**The volume per atom of Si2GeC (Pm) as a function of biaxial strain in the (001) plane**

We want to find the biaxial strain in the (001) plane at which Si2GeC (Pm) has a volume per atom of 14.874 Å³, to within 0.030 Å³. The calculations use PBE in CP2K. Only the settings -2.25, -1.5, -0.75 and 0 % can actually be computed here.

A first run at 0 % comes out at 15.215 Å³.

The current value is too high. From physics, stretching a crystal usually gives it more volume, so the search moves on to −1.5 %. The result is 14.853 Å³.

That meets the target, so we stop after two runs.